Among 13 crystals of space group P3m1, the aim is to find one whose maximum zone-centre phonon frequency without LO shift equals 379.9 cm⁻¹ to within 20.0 cm⁻¹. Candidates are calculated one after another with PET-OMAD-S in UPET.

The following table gives the known mean atomic mass of every candidate.

| candidate | mean atomic mass (u) |
|---|---|
| Zn3HgTe2S2 | 90 |
| Al4Ga2As5N | 53 |
| YSc2Al3N6 | 29 |
| Ga2InAs3 | 80 |
| Ti2Ta2CN | 81 |
| Si3PbC4 | 42 |
| HfNbWC3 | 82 |
| Ga2InBi3 | 147 |
| HfTi2SiC4 | 44 |
| Al2GaAs3 | 58 |
| Ga2InSb3 | 103 |
| In4SbAs3 | 101 |
| AlSb2As3 | 83 |

Among crystals of space group P3m1, a higher mean atomic mass mostly goes with a smaller value of maximum zone-centre phonon frequency without LO shift, according to earlier results. The search makes use of this. The first candidate is YSc2Al3N6, with a maximum zone-centre phonon frequency without LO shift of 722.8 cm⁻¹. This result is too high, so the next candidate has a higher mean atomic mass: Ga2InAs3, with 80 u. It gives 247.7 cm⁻¹. The last two results, joined by a straight line, point to a mean atomic mass of about 66 u. Al2GaAs3, with 58 u, is the closest remaining candidate and gives 362.6 cm⁻¹. This crystal matches the target 379.9 cm⁻¹, so the search stops here after three runs.